# Tuning the lattice parameter a of Zr6VTe2 (P-62m) by share of Zr replaced by Sc

The target is a lattice parameter a of 7.696 Å for Zr6VTe2 (P-62m), with a tolerance of 0.002 Å. The setting varied is the share of Zr replaced by Sc. Each run uses PET-MAD-S 1.6 in UPET. Runs were possible only at the settings 0, 16.7, 66.7, 83.3 and 100 %.

Run one is at 16.7 %, with a result of 7.754 Å. The result is above the target. With only one point, the direction is unknown. A run at 83.3 % gives 7.701 Å.

The direction was right, but the step was too small. A run at 100 % goes further and yields 7.695 Å. The result falls within the tolerance. In total, the search took three runs. By interpolation, the setting for exactly 7.696 Å is about 97.2 %.

Each run mentioned so far appears in the table below. Rows follow the order in which the runs were made.

```
share replaced (%)  a (Å)
16.7                7.754
83.3                7.701
100                 7.695
```